The volume per atom of GaPt2Sb (Pmn2_1) as a function of biaxial strain in the (001) plane, with a search for a target value

The question is which biaxial strain in the (001) plane brings the volume per atom of GaPt2Sb (Pmn2_1) to 17.530 Å³ within 0.020 Å³. I calculate this with PET-OMAD-S in UPET 0.3.1. Only the settings -1.2, 0, +1.2 and +2.4 % can be calculated here.

I start at 0 %, which gives 17.688 Å³.

So far the result is too high, and stretching a crystal usually gives it more volume. I therefore tried −1.2 % next and got 17.540 Å³. With this, the search is done. The result is within the tolerance, and it took two runs.